I want to find the strain along [0001] under uniaxial stress at which K2LiOs2O6 (R-3) has a mean nearest-neighbour distance of 2.1491 Å, to within 0.0004 Å. The runs use SevenNet-l3i5 in SevenNet. The setup allows runs at -2.4, -1.6, -0.8 and 0 %, with no settings in between or beyond these.

First run: at −0.8 %, the value is 2.1550 Å. The value so far is too high. Since stretching a crystal usually moves its atoms apart, the next run moves to −2.4 %, which gives 2.1491 Å. That is close enough to the target of 2.1491 Å, and the search stops after two runs.